# Screening of crystals that contain indium for a given formation energy

This search aims to identify, among 14 crystals that contain indium, one whose formation energy equals −1.115 eV/atom within 0.070 eV/atom. The formation energy of each candidate is computed individually with PBE in Quantum ESPRESSO.

The volume per atom of each candidate is known from earlier calculations and is listed below.

```
candidate	volume per atom (Å³)
Y3In2N5 (Immm)	14.035
AlInO3 (R3c)	10.517
Hf2InAuO6 (P4/mmm)	13.535
In4AsP3 (Amm2)	27.159
Sc2InN3 (P-3m1)	11.976
ScAl2InN4 (I-4)	12.757
Y2ScIn2N5 (Immm)	13.396
GaIn3Sb3P (Pmm2)	32.270
YAl2InN4 (Pm)	13.455
In2AsP (I-42d)	27.944
AlIn4As3P2 (R3m)	27.034
AlGa3InAs5 (Imm2)	24.810
In5Sb3As2 (R3m)	33.658
Al2InAs2P (Imm2)	24.369
```

Among crystals that contain indium, earlier results indicate that a larger volume per atom mostly goes with a higher formation energy. The search uses this as a guide.

The first crystal taken up is In2AsP, and its formation energy is found to be −0.240 eV/atom. The result lies above the target. Moving to a smaller volume per atom, the next candidate is Y3In2N5 (14.035 Å³), which gives −0.921 eV/atom. Because the result lies above the target, the choice falls on a crystal with a smaller volume per atom, namely Sc2InN3 (11.976 Å³). The calculated value is −1.155 eV/atom. The crystal thus meets the target of −1.115 eV/atom, and the search concludes.